We sought the pressure at which the lattice parameter a of Nb2ZnSe6 (P4_2/mnm) reaches 6.1336 Å, within 0.0100 Å, using MACE-MPA-0 calculations in MACE. Runs are available at 0, 2, 4, 6 and 8 GPa and at no other settings.

A calculation at 0 GPa gives a value of 6.2117 Å.

The current value is too high. As pressure usually shortens the lattice parameters, the appropriate next setting is 4 GPa, and this yields 6.0827 Å.

A straight line through the last two runs reaches the target at about 2.4 GPa. The nearest available setting is 2 GPa, which gives 6.1376 Å.

This meets the target within the tolerance, and the search is therefore complete.